The goal is a formation energy of -0.55 eV/atom, within 0.10 eV/atom, among 11 crystals of four elements. Each candidate is calculated in turn, using r2SCAN in VASP.

Below, each candidate is listed with its mean nearest-neighbour distance from earlier calculations.

```
candidate,structure,mean nearest-neighbour distance (Å)
Pd3PtSi3Ge,Cc,2.441
Ti4Al3Si4Ge,C2,2.588
Hf2TaAlO8,I-4,1.893
Hf2SnPb3O9,Amm2,2.103
KScNb2O6,Amm2,2.076
RbK2ScCl6,Fm-3m,2.822
Ba2ScNbS6,Fm-3m,2.651
Zr2TiWSi4,Pm,2.525
Ba4CaSn5O15,P4/mmm,2.218
La2AlBiO6,C2/m,2.061
LuFe2BiO6,P4/mmm,2.064
```

Guiding the search is a trend seen earlier in crystals of four elements, whose members with a larger mean nearest-neighbour distance mostly show a higher formation energy.

The first candidate is LuFe2BiO6, with a formation energy of -1.79 eV/atom.

Below target, so we choose a larger mean nearest-neighbour distance. Pd3PtSi3Ge (2.441 Å) gives -0.53 eV/atom.

The search is therefore over: this crystal meets -0.55 eV/atom.